For ZrHf2S6 (single layer), find the biaxial strain in its plane that gives a band gap of 1.310 eV, to within 0.020 eV. You compute each setting with PBEsol in Quantum ESPRESSO. Only the settings -2, -1, 0, +1 and +2 % are available for runs.

A first calculation at 0 % gives 1.090 eV. The value is below the target. A single run gives no direction, so you try −1 % next and get 0.961 eV. The last two runs, joined by a straight line, suggest about +1.7 %. The closest available choice is +2 %, and it yields 1.321 eV. With this result the search is complete.

The table below lists every run described above, in the order in which they were made.

```
strain (%)  band gap (eV)
0                   1.090
−1                  0.961
2                   1.321
```